I search for the strain along [0001] under uniaxial stress that brings the volume per atom of GaInSbP (R3m) to 27.145 Å³ ± 0.010 Å³, calculating with PBEsol in VASP. Available settings: 0, +0.75, +1.5 and +2.25 %. Calculations at other settings are not possible.

I start at 0 % and obtain 27.061 Å³. Result so far: too low. It is known that stretching a crystal usually gives it more volume, which points to +0.75 %. That run gives 27.147 Å³. That is within the tolerance, so the search ends here.